Finding the thickness of a film with (11-20) faces at which BN (wurtzite) reached a chosen ionisation energy

I wanted to know at which thickness of a film with (11-20) faces the ionisation energy of BN (wurtzite) would come to 6.71 eV, within 0.03 eV. This was worked out with PBE calculations in VASP. The only settings at which runs could be carried out were 3.8, 6.4, 8.9 and 11.5 Å.

The search began at 8.9 Å, with a result of 6.63 eV. The value was below the target. Since one run could not show the direction, a second run was made at 11.5 Å, which gave 6.70 eV. The run at 11.5 Å gave 6.70 eV, which met the target of 6.71 eV. In total, two runs were needed.